The task is to set the strain along [1-100] under uniaxial stress so that the mean nearest-neighbour distance of AlInSbN (R3m) is 2.1470 Å, give or take 0.0006 Å. We use PET-MAD-S 1.6 calculations in UPET 0.3.1. The runs are limited to -2.25, -1.5, -0.75 and 0 %.

The first result, at 0 %, is 2.1545 Å. It is known that stretching a crystal usually moves its atoms apart. The current value is too high, so the next setting was -1.5 %. This run gave 2.1482 Å. The last change was in the right direction. It was not enough, so we go on to -2.25 %. This gives 2.1453 Å. Between -2.25 % and -1.5 % there is no other setting. The target of 2.1470 Å lies between their results, but neither is within the tolerance. The closest is -1.5 %, with 2.1482 Å. A linear estimate gives about -1.81 %.